Progress report: searching crystals that contain indium for a given maximum zone-centre phonon frequency without LO shift

My aim is a crystal among 13 crystals that contain indium with a maximum zone-centre phonon frequency without LO shift of 176 cm⁻¹, give or take 10 cm⁻¹. I run PET-MAD-S 1.6 calculations in UPET for one candidate after another.

I start from earlier calculations, which give the mean nearest-neighbour distance for every candidate:

```
candidate,mean nearest-neighbour distance (Å)
Zn2InAgSe4 (Pm),2.478
KGaIn2 (F-43m),3.267
Ga3InSb4 (P3m1),2.679
Al2Ga2InP5 (Imm2),2.388
Al3InSbP3 (Pmm2),2.452
Sc3In2N5 (R-3m),2.260
LiIn2Cu3 (P-3m1),2.517
In2SnF6 (Fm-3m),2.219
Ga2InBi2As (I-4m2),2.669
In5Sb3P2 (R3m),2.663
Na2InBr2Cl (P3m1),2.971
GaIn3Sb4 (R3m),2.769
In5Sb2As2P (R3m),2.663
```

Earlier results for crystals that contain indium indicate that the maximum zone-centre phonon frequency without LO shift tends to be lower when the mean nearest-neighbour distance is larger, so I chose candidates with this in mind. I started with GaIn3Sb4. Its maximum zone-centre phonon frequency without LO shift comes out as 211 cm⁻¹. The value is above the target. I therefore chose Na2InBr2Cl, with its larger mean nearest-neighbour distance of 2.971 Å, and got 198 cm⁻¹. Since the result is too high, I moved to KGaIn2, whose mean nearest-neighbour distance is larger at 3.267 Å. The result is 172 cm⁻¹. This crystal is the one that matches the target of 176 cm⁻¹, so the search is complete.